**Bulk modulus among crystals that contain gallium**

Exercise: which of 10 crystals that contain gallium has a bulk modulus of 35.09 GPa, within 5.00 GPa? The bulk modulus is calculated one candidate at a time with PET-OMAD-S in UPET. Values of mean nearest-neighbour distance for the candidates, known from earlier calculations, are given in the table.

| candidate | structure | mean nearest-neighbour distance (Å) |
|---|---|---|
| GaIn2Cu3O6 | C2/m | 1.902 |
| AlGa2N3 | I-4m2 | 1.921 |
| Al2GaInSb2As2 | Fmm2 | 2.544 |
| ScAlGaIn3N6 | Cm | 2.000 |
| AlGaBSb3 | Imm2 | 2.488 |
| GaCdPd10As2 | Pmmm | 2.554 |
| ScAlGa | Imma | 2.774 |
| AlGa3SbAs2P | Pm | 2.430 |
| LiGaTe2 | R-3m | 2.848 |
| AlGa3O6 | Cm | 1.837 |

Earlier results for crystals that contain gallium show that those with a larger mean nearest-neighbour distance mostly have a lower bulk modulus. This guides the choice of the next candidate.

For AlGa3SbAs2P, the first candidate, the calculation gives 62.92 GPa.

This result is too high. A crystal with a larger mean nearest-neighbour distance is tried next. That is GaCdPd10As2, with a mean nearest-neighbour distance of 2.554 Å. It gives 164.11 GPa.

Contrary to the expected trend, GaCdPd10As2 lies further from the target. The mean nearest-neighbour distance alone does not decide the outcome, and we proceed. Since the result is above the target, LiGaTe2 is chosen next for its larger mean nearest-neighbour distance of 2.848 Å. Its result is 37.43 GPa.

The result meets the target of 35.09 GPa, so this is the crystal that was looked for.